Exercise: find the pressure for which the volume per atom of TaVSe5 (I4mm) equals 32.90 Å³ to within 0.60 Å³. We use PET-OMAD-S, as implemented in UPET. Runs are possible only at the settings 0, 1.5, 3, 4.5 and 6 GPa.

A first calculation at 0 GPa yields 35.87 Å³.

The value so far is too high. We know that pressure lowers the volume per atom. This tells us which side to search. The next setting is 3 GPa, and it gives 33.06 Å³. The result agrees with the target 32.90 Å³ within the tolerance. We stop after two runs.